### TaPtTe5 (Cmcm): finding the biaxial strain in the (010) plane that gives the wanted mean nearest-neighbour distance

The task: find the biaxial strain in the (010) plane at which TaPtTe5 (Cmcm) has a mean nearest-neighbour distance of 2.7494 Å, within 0.0030 Å. We use r2SCAN+D3(BJ) in VASP 6.6.1 for each run. Only a fixed set of settings can be run: -3, -1.5, 0, +1.5 and +3 %.

First run: at -1.5 %, we get 2.7013 Å. The last value was too low. Since stretching a crystal usually moves its atoms apart, the right move is toward +1.5 %. The result there is 2.7340 Å. Draw a straight line through the last two results. It hits the target near +2.9 %. We run at +3 %, the closest setting we have, and get 2.7496 Å. The run at +3 % gives 2.7496 Å, which meets the target. The search took three runs.